## The transverse speed of sound of crystals that contain palladium: a search for a given value

Which of 9 crystals that contain palladium has a transverse speed of sound of 2.910 km/s, within 0.040 km/s, is examined here with MEAM in LAMMPS 22 Jul 2025, the transverse speed of sound being calculated for one candidate at a time.

For all candidates the mean atomic mass is available beforehand, as given below.

```
candidate           mean atomic mass (u)
FePd (R-3m)                        81.13
CuPd3 (Cu3Au type)                 95.70
Ni5Pd (P2/m)                       66.65
Co5Pd3 (C2/m)                      76.74
Ni3Pd (Pmmm)                       70.62
Co5Pd (P4/mmm)                     66.85
Pd8Mo (I4/mmm)                    105.26
Ni3Pd (Cu3Au type)                 70.62
FePd (P3m1)                        81.13
```

Earlier results indicate that, within crystals that contain palladium, the transverse speed of sound mostly falls as the mean atomic mass rises: those with a higher mean atomic mass have a lower transverse speed of sound. The search was directed on this basis.

1. The first candidate is Pd8Mo, for which a transverse speed of sound of 2.170 km/s is obtained.
2. The value is too low, and FePd (R-3m), having a lower mean atomic mass of 81.13 u, is therefore examined. It gives 2.198 km/s.
3. This result is too low, so a crystal with a lower mean atomic mass is taken next: Ni5Pd, with a mean atomic mass of 66.65 u. It gives 2.928 km/s.

This crystal is therefore the one that was sought, and the search was concluded after three runs.